# Pressure as a means to set the lattice parameter c of MgHgH3F (Amm2)

We determine, with PW91 in SIESTA 5.4.2, the pressure at which MgHgH3F (Amm2) attains a lattice parameter c of 6.8579 Å to within 0.0300 Å. Calculations are available only at 0, 2, 4 and 8 GPa.

The first run, at 0 GPa, gives 7.1212 Å. The value is too high. Since pressure usually shortens the lattice parameters, the next setting is 4 GPa, which gives 6.9227 Å. The direction is right, the step too small. At 8 GPa, further on, the result is 6.7893 Å. No available setting reaches the target of 6.8579 Å within tolerance. The results for the neighbours 4 GPa and 8 GPa lie on either side, with 4 GPa closest at 6.9227 Å. A straight line between them meets the target at about 5.9 GPa.